The aim is to find the strain along [001] under uniaxial stress at which Ga2SbAs (P-4m2) reaches a uniaxial stress of -0.3 GPa, to within 0.1 GPa. We use PBEsol calculations, run in VASP. We can only run the calculation at -1, -0.5, +0.5 and +1 %.

Our first run is at +1 % and gives 0.7 GPa. With the value too high at this point, the physics helps: more stretching needs more tensile stress. Following that, the next setting is -0.5 %, which gave -0.3 GPa. With that, the result is within the tolerance and the search is done.